**Screening crystals that contain molybdenum for a target value of formation energy**

Which of 14 crystals that contain molybdenum has a formation energy of -1.1075 eV/atom, within 0.0500 eV/atom? Calculations with PBE in CP2K 2026.2 answer this, one candidate at a time. The table below lists the mean atomic mass, already known, for each of the candidates.

\begin{tabular}{lr}
\hline
candidate & mean atomic mass (u) \\
\hline
Al3Mo (I4/mmm) & 44.2 \\
Li2HfMoO6 (C2) & 38.4 \\
AlMo4P2C (P-3m1) & 60.6 \\
AlMo3 (Pm-3n) & 78.7 \\
Al3Mo3Si2Ge (C2) & 55.3 \\
FeMoB (Fmmm) & 54.2 \\
Nb2MoSi5Ge (Cm) & 55.0 \\
ReMo (Cmm2) & 141.1 \\
MoTeO6 (Pmm2) & 39.9 \\
Cr3Ga2Mo3 (R32) & 72.9 \\
Ni2WMo2 (C2/m) & 98.6 \\
TiNiWMo (F-43m) & 96.6 \\
Ti6WMoC2N2 (C2) & 51.6 \\
MnGa2Mo (P2\_1/m) & 72.6 \\
\hline
\end{tabular}

The candidates are chosen with a rule drawn from earlier results for crystals that contain molybdenum, in which those with a higher mean atomic mass have mostly shown a higher formation energy.

For the first candidate, FeMoB, the formation energy is found to be -0.1784 eV/atom. Since the result exceeds the target, we turn to a lower mean atomic mass and take MoTeO6, with 39.9 u, which gives -1.1004 eV/atom. The value lies within the tolerance, so this is the crystal the search was meant to find.